The strain along [001] under uniaxial stress that gives Sc2MnS4 (spinel) a chosen mean nearest-neighbour distance

The task is to find a strain along [001] under uniaxial stress for Sc2MnS4 (spinel). At that strain along [001] under uniaxial stress, the mean nearest-neighbour distance should be 2.4636 Å, within 0.0004 Å. Calculations with SevenNet-0 in SevenNet 0.13.0 answer this. The settings at which a calculation may be performed are restricted to -1.6, -0.8, 0, +0.8 and +1.6 %.

The first run is at +1.6 %. It gives 2.4667 Å. So far the result was too high. It is known that stretching a crystal usually moves its atoms apart. That pointed to +0.8 % as the next setting. The run gave 2.4651 Å. The last two runs give a straight line. That line hits the target at roughly +0.05 %. So the next run is at 0 %. It yields 2.4638 Å. This is within the tolerance. The search ends here.

The table shows each run in turn. The first row is the first run made.

| strain (%) | mean nearest-neighbour distance (Å) |
|---|---|
| 1.6 | 2.4667 |
| 0.8 | 2.4651 |
| 0 | 2.4638 |